Goal: among 15 crystals that contain cadmium, find one whose band gap is 0.539 eV, allowing 0.100 eV either way. We run HSE06 in VASP 6.6.1 for one candidate at a time. The crystal structures had been relaxed with PBEsol before these calculations.

Known mean atomic mass of the candidates:

\begin{tabular}{lrr}
\hline
candidate & structure & mean atomic mass (u) \\
\hline
Cd5HgTeSe5 & P3m1 & 107.1 \\
CdSiAs2 & I-42d & 72.6 \\
Zn4CdS5 & I-4m2 & 53.4 \\
Cd2GeSnP4 & Fmm2 & 67.5 \\
CdCuSn2O6 & R3 & 50.9 \\
MgCdSeS & Pmm2 & 61.9 \\
CdSO4 & Cmcm & 34.7 \\
MgCdTeS & R3m & 74.1 \\
Mg2Cd2Te3Se & C2 & 91.9 \\
K4CdP2 & R-3m & 47.2 \\
Cd5Se2S3 & I-4m2 & 81.6 \\
Cd2CuAg3Ge2Te8 & C2 & 111.1 \\
TiCdBi2 & R3m & 144.6 \\
Cd2TeSe & R-3m & 107.8 \\
Cd3Hg2SeS4 & R3m & 94.6 \\
\hline
\end{tabular}

Among crystals that contain cadmium, a higher mean atomic mass has mostly gone together with a smaller band gap in earlier results, which helps guide the choice here. First up is Cd5Se2S3, with a band gap of 1.857 eV. To bring the value down, we choose a crystal with a higher mean atomic mass, namely Cd2CuAg3Ge2Te8 (111.1 u). The result is 0.539 eV. So this crystal matches within the tolerance, and the search stops here.